### Search for a given maximum zone-centre phonon frequency without LO shift in crystals of the WC type that contain copper

One candidate at a time, PET-OMat-S runs in UPET 0.3.1 look for a crystal among 8 crystals of the WC type that contain copper with a maximum zone-centre phonon frequency without LO shift of 247.62 cm⁻¹, within 2.00 cm⁻¹.

Earlier calculations give the mean nearest-neighbour distance of each candidate:

| candidate | mean nearest-neighbour distance (Å) |
|---|---|
| CoCu | 2.4888 |
| NbCu | 2.7818 |
| CuPt | 2.6784 |
| TaCu | 2.7988 |
| CuIr | 2.6707 |
| CuRh | 2.6523 |
| AlCu | 2.5884 |
| TiCu | 2.7078 |

The choice is guided by earlier results for crystals of the WC type that contain copper: a larger mean nearest-neighbour distance has mostly come with a lower maximum zone-centre phonon frequency without LO shift. The search starts with CuPt, which gives 229.47 cm⁻¹. To go up, the next choice is AlCu, whose mean nearest-neighbour distance of 2.5884 Å is smaller. It gives 305.17 cm⁻¹. A straight line through the two latest results reaches the target at a mean nearest-neighbour distance of about 2.6568 Å. Next is CuRh, the closest left at 2.6523 Å, giving 246.54 cm⁻¹. This is the crystal that was wanted, and the search ends.